# GaInSe2 (single layer): finding the biaxial strain in its plane that gives a chosen maximum zone-centre phonon frequency without LO shift

The target is a maximum zone-centre phonon frequency without LO shift of 240 cm⁻¹ for GaInSe2 (single layer), to within 1 cm⁻¹. Runs with MACE-MPA-0 in MACE at different values of the biaxial strain in its plane are used to locate it. The available settings for this search are 0, +0.75, +1.5 and +2.25 %, so the answer has to be taken from these alone.

At 0 %, the starting point, the result is 249 cm⁻¹. Since the value from the first run is too high and that run already used the end of the range, every remaining candidate lies on one side. The next candidate, +1.5 %, gives 243 cm⁻¹. Based on a linear estimate through the last two runs, the target should lie at about +2.25 %. At +2.25 %, the nearest available setting, the result is 240 cm⁻¹. This is within the tolerance of the target, so the search ends here.